The mean nearest-neighbour distance of MgZnO2 (P3m1) should come to 1.906 Å, give or take 0.001 Å. We vary the thickness of a film with (11-20) faces and compute the mean nearest-neighbour distance with r2SCAN in VASP. The search is limited to 4.9, 6.5, 8.2 and 9.8 Å. Runs at other settings are not possible.

First run: 6.5 Å, giving 1.908 Å. The value is too high, but the direction is not yet known. A second run at 4.9 Å gives 1.906 Å. This lies within the tolerance of the target. The search took two runs.